Adjustment of the Fermi velocity of TiSi (Cmmm) by biaxial strain in the (001) plane

The question addressed here is what biaxial strain in the (001) plane gives TiSi (Cmmm) a Fermi velocity of 4.112 ×10⁵ m/s, within 0.030 ×10⁵ m/s. It is answered by a sequence of PBE calculations in GPAW. Calculations are available only at the following settings: -1.5, 0, +1.5 and +3 %.

At 0 %, the initial calculation yields 4.292 ×10⁵ m/s. Being too high, this value calls for a second run, since the direction cannot be inferred from one point. At -1.5 % the result is 4.382 ×10⁵ m/s.

The straight line defined by the last two runs meets the target at approximately +3.0 %. The next run is therefore made at +3 %, the nearest available setting, giving 3.872 ×10⁵ m/s. A straight line through the last two runs reaches the target at about +0.9 %. The nearest available setting is +1.5 %, which gives 4.111 ×10⁵ m/s. With this result inside the tolerance, the search is complete after four runs.

The runs described above are listed below in the order in which they were carried out.

| strain (%) | mean Fermi velocity (×10⁵ m/s) |
|---|---|
| 0 | 4.292 |
| -1.5 | 4.382 |
| 3 | 3.872 |
| 1.5 | 4.111 |